The candidates are 14 films with (11-20) faces. The goal is a surface energy of 0.64 J/m², within 0.07 J/m². We calculate the surface energy of one candidate after another, with PET-OMat-S in UPET.

Each candidate has a known mean nearest-neighbour distance from earlier calculations. See the table.

<table>
<tr><th>candidate</th><th>crystal structure</th><th>film</th><th>mean nearest-neighbour distance (Å)</th></tr>
<tr><td>YScAlN3(11-20)</td><td>P3m1</td><td>8.0 Å</td><td>2.069</td></tr>
<tr><td>MgZnTe2(11-20)</td><td>P3m1</td><td>8.8 Å</td><td>2.672</td></tr>
<tr><td>MgZnO2(11-20)</td><td>P3m1</td><td>9.8 Å</td><td>1.951</td></tr>
<tr><td>Zn5Se2S3(11-20)</td><td>R3m</td><td>3.9 Å</td><td>2.297</td></tr>
<tr><td>MoN(11-20)</td><td>P6_3/mmc</td><td>7.2 Å</td><td>2.095</td></tr>
<tr><td>AlWN2(11-20)</td><td>P3m1</td><td>9.0 Å</td><td>1.893</td></tr>
<tr><td>In2AsP(11-20)</td><td>R-3m</td><td>5.9 Å</td><td>2.732</td></tr>
<tr><td>GaAlP2(11-20)</td><td>P3m1</td><td>3.8 Å</td><td>2.310</td></tr>
<tr><td>TaWN2(11-20)</td><td>P-6m2</td><td>4.4 Å</td><td>2.099</td></tr>
<tr><td>Pb2TeSe(11-20)</td><td>R-3m</td><td>9.0 Å</td><td>2.944</td></tr>
<tr><td>SiGe2Pb(11-20)</td><td>P3m1</td><td>8.3 Å</td><td>2.510</td></tr>
<tr><td>AlGaSbP(11-20)</td><td>P3m1</td><td>6.1 Å</td><td>2.436</td></tr>
<tr><td>Ga2InAs3(11-20)</td><td>P3m1</td><td>4.1 Å</td><td>2.469</td></tr>
<tr><td>Ga5As3P2(11-20)</td><td>R3m</td><td>6.0 Å</td><td>2.410</td></tr>
</table>

Earlier results for films with (11-20) faces show that a larger mean nearest-neighbour distance mostly goes with a lower surface energy. We use this to choose.

1. First candidate: TaWN2(11-20). Result: 2.15 J/m².
2. This is too high, so we need a larger mean nearest-neighbour distance. In2AsP(11-20) has 2.732 Å. Its result is 0.54 J/m².
3. From the last two results, a straight line points to a mean nearest-neighbour distance near 2.693 Å. MgZnTe2(11-20) is nearest among the rest, at 2.672 Å. It gives 0.22 J/m².
4. The result for MgZnTe2(11-20) moved away from the target. This goes against the rule of thumb. So the mean nearest-neighbour distance is not all that counts. The search goes on. Being too low, the result pointed to a crystal with a smaller mean nearest-neighbour distance. That was SiGe2Pb(11-20), at 2.510 Å, with a result of 0.51 J/m².
5. Draw a straight line through the last two results. It meets the target at a mean nearest-neighbour distance of about 2.437 Å. So we try AlGaSbP(11-20), whose mean nearest-neighbour distance is 2.436 Å. It gives 0.45 J/m².
6. This is further from the target, not closer. So the mean nearest-neighbour distance is not the only factor. We go on with the search after AlGaSbP(11-20). Since the value falls short, we turn to GaAlP2(11-20), with a smaller mean nearest-neighbour distance of 2.310 Å. The result is 0.62 J/m².

This crystal fits. The search stops here.